## The pressure at which FeCl3 (ReO3 type) reaches a target lattice parameter a

The lattice parameter a of FeCl3 (ReO3 type) is calculated at several values of pressure with PBE in VASP, until it reaches 4.76 Å to within 0.01 Å. Calculations are available only at 0, 2, 4, 6 and 8 GPa.

At 6 GPa, the first calculation gives 4.59 Å. At this stage the result is too low. It is known that pressure usually shortens the lattice parameters, so the search moved to 2 GPa, which gave 4.69 Å. The last two runs, joined by a straight line, reach the target at approximately -0.8 GPa. The next run is therefore at 0 GPa, which gives 4.75 Å. That is close enough to the target of 4.76 Å, and the search stops after three runs.